# Setting the biaxial strain in the (001) plane to obtain a target band gap for HfTi2GeO8 (Pmm2)

Using VASP and r2SCAN+rVV10, we look for the biaxial strain in the (001) plane at which the calculated band gap of HfTi2GeO8 (Pmm2) equals 3.28 eV, allowing a deviation of 0.03 eV. The set of possible settings is fixed: runs can be made at -3, -2, -1 and 0 %, but not at any other value.

A first run at 0 % gives a value of 2.65 eV. Run one took an extreme setting and fell short. Settings on one side are all that is left. Trying -1 % gives 2.89 eV. A straight line through the last two runs reaches the target at about -2.6 %. The nearest available setting is -3 %, and it gives 3.26 eV. Since the value now falls within the tolerance, no further runs are needed, and the search finishes after three runs.